# Finding the biaxial strain in the (0001) plane that gives Pt2SnS6 (P-31m) a chosen maximum zone-centre phonon frequency without LO shift

Using PBE+D3(BJ) in VASP, we look for the biaxial strain in the (0001) plane that gives Pt2SnS6 (P-31m) a maximum zone-centre phonon frequency without LO shift of 337.04 cm⁻¹, within 0.90 cm⁻¹. For this question the available settings are -2, -1, 0, +1 and +2 %, and the answer must be drawn from among them.

The first run, at 0 %, gives 332.59 cm⁻¹. Too low, then. To learn which way the value moves, a second run is made at +2 %, yielding 323.17 cm⁻¹.

A straight line through the last two runs reaches the target at about -0.9 %. The nearest setting available is -1 %, which gives 336.98 cm⁻¹. The result meets the target of 337.04 cm⁻¹ within the tolerance, which ends the search after three runs.